It is to be found which of 14 crystals of space group P6_3/mcm reaches a maximum zone-centre phonon frequency without LO shift of 147.66 cm⁻¹ to within 20.00 cm⁻¹. For this, PET-OMat-S calculations in UPET are run on one candidate at a time.

The following table lists the bulk modulus of the candidates, taken from earlier calculations.

```json
[
  {"candidate": "Ta5P6", "bulk modulus (GPa)": 102.7},
  {"candidate": "Zr3Ti2Ge3", "bulk modulus (GPa)": 122.2},
  {"candidate": "Hf3Ti2Ge3", "bulk modulus (GPa)": 131.4},
  {"candidate": "Nb5C6", "bulk modulus (GPa)": 235.2},
  {"candidate": "Ti2Nb3Ge3", "bulk modulus (GPa)": 158.1},
  {"candidate": "Nb5P6", "bulk modulus (GPa)": 115.6},
  {"candidate": "Mn5Ga3", "bulk modulus (GPa)": 75.5},
  {"candidate": "Mn5Sn3", "bulk modulus (GPa)": 61.0},
  {"candidate": "La5Pb3Br", "bulk modulus (GPa)": 46.9},
  {"candidate": "Hf3Ga3Mo2", "bulk modulus (GPa)": 142.3},
  {"candidate": "Zr3C2N", "bulk modulus (GPa)": 225.5},
  {"candidate": "W5Ge3", "bulk modulus (GPa)": 215.6},
  {"candidate": "Th5Sn3", "bulk modulus (GPa)": 69.4},
  {"candidate": "Zr3W2Si3", "bulk modulus (GPa)": 169.0}
]
```

Earlier results for crystals of space group P6_3/mcm show that those with a higher bulk modulus mostly have a higher maximum zone-centre phonon frequency without LO shift. This trend is used to guide the choice of candidates. A first calculation was made for Nb5C6, giving 678.46 cm⁻¹. That is too high, so the next candidate should have a lower bulk modulus: Mn5Sn3, with a bulk modulus of 61.0 GPa. It gives 260.94 cm⁻¹. The last result lies above the target, which points to a crystal with a lower bulk modulus. La5Pb3Br, at 46.9 GPa, produces 153.80 cm⁻¹. With this result, the crystal sought is identified, and the search is stopped.